Among 8 crystals of two elements, the one with a bulk modulus of 16 GPa, within 2 GPa, was sought by calculating one candidate after another with PBEsol in SIESTA 5.4.2.

For each candidate, the mean nearest-neighbour distance is already known from previous calculations and is shown below.

```
candidate           mean nearest-neighbour distance (Å)
AlAs (wurtzite)                                  2.4670
InAs (wurtzite)                                  2.6497
LaPb3 (Cu3Au type)                               3.4724
CuCl (rock salt)                                 2.5071
CsI (rock salt)                                  3.7984
Y2O3 (P-3m1)                                     2.2619
HgS (zinc blende)                                2.5503
LiMg2 (P-3m1)                                    3.0782
```

The choice of candidates was guided by a trend seen earlier for crystals of two elements: where the mean nearest-neighbour distance is larger, the bulk modulus is mostly lower.

AlAs is taken first, and its bulk modulus comes to 72 GPa. Being too high, the result leads to LiMg2, a candidate with a larger mean nearest-neighbour distance of 3.0782 Å. Its calculation gives 29 GPa. Since the result lies above the target, the next candidate has a larger mean nearest-neighbour distance. It is LaPb3, at 3.4724 Å, and it gives 50 GPa. Against the expected trend, the result for LaPb3 lies further from the target, a sign that more than the mean nearest-neighbour distance matters. The search proceeds. Being too high, the result leads to CsI, a candidate with a larger mean nearest-neighbour distance of 3.7984 Å. Its calculation gives 15 GPa. This is the crystal that was sought, and the search ends here.